For FeB (Pnma), the task is to find the biaxial strain in the (001) plane at which the volume per atom equals 7.727 Å³ to within 0.020 Å³. The runs below are PBEsol calculations done in GPAW. The runs can only be made at the following settings: -1.6, -0.8, 0, +0.8 and +1.6 %.

The search begins with a run at 0 %, which gives 7.811 Å³. We know that stretching a crystal usually gives it more volume. With the current value too high, this points to -1.6 % as the next setting, which gives 7.666 Å³.

From the last two runs, a linear estimate gives about -0.93 %. The run at -0.8 %, the nearest setting available, yields 7.737 Å³. That is close enough to 7.727 Å³, and no further runs are needed.